# Pressure needed for a chosen lattice parameter b in PtWSe4 (P2/m)

Question: at which pressure does the lattice parameter b of PtWSe4 (P2/m) reach 3.493 Å, within 0.003 Å? We answer this with rev-vdW-DF2 calculations in VASP. Only the settings 0, 1, 2 and 4 GPa are available for runs.

We start at 0 GPa. The result is 3.547 Å.

The search stands at a value that is too high. It is known that pressure usually shortens the lattice parameters. Following that, the next setting is 2 GPa. It gives 3.519 Å.

A straight line through the last two runs reaches the target at about 3.9 GPa. The nearest available setting is 4 GPa, which gives 3.493 Å.

That is within the tolerance of the target. The search ends here.